**Screening crystals of space group R-3m for a chosen elastic constant C11**

The question here is which of 11 crystals of space group R-3m has an elastic constant C11 of 72.5 GPa, within 8.0 GPa. We calculate the elastic constant C11 one candidate at a time with PET-OMat-S in UPET.

Earlier calculations give us the mean nearest-neighbour distance of every candidate, as listed here:

| candidate | mean nearest-neighbour distance (Å) |
|---|---|
| AlGaCu | 2.4939 |
| FeCu | 2.5161 |
| PtSn3Se2S6 | 2.5131 |
| RbBiSe2 | 3.1166 |
| Ba2PI | 3.3510 |
| Rh4SnAs | 2.4835 |
| Ta2SiC | 2.3224 |
| Sc3N2 | 2.2068 |
| Fe4CoNi2 | 2.4167 |
| CaCN2 | 1.5490 |
| Al4Te3 | 2.8987 |

To choose the next candidate, we lean on earlier results for crystals of space group R-3m, which show that those with a larger mean nearest-neighbour distance mostly have a lower elastic constant C11.

First up is Ta2SiC, with an elastic constant C11 of 254.9 GPa. The result exceeds the target, so a larger mean nearest-neighbour distance is needed. Ba2PI has 3.3510 Å and gives 44.5 GPa. Linearly, the last two results point to a mean nearest-neighbour distance near 3.2141 Å. The closest candidate still open is RbBiSe2 at 3.1166 Å, which gives 58.7 GPa. If we draw a straight line through the last two points, the target sits near a mean nearest-neighbour distance of 2.8888 Å. The nearest remaining candidate is Al4Te3, at 2.8987 Å, which gives 73.8 GPa. That settles it: this is the crystal we were looking for, found after four runs.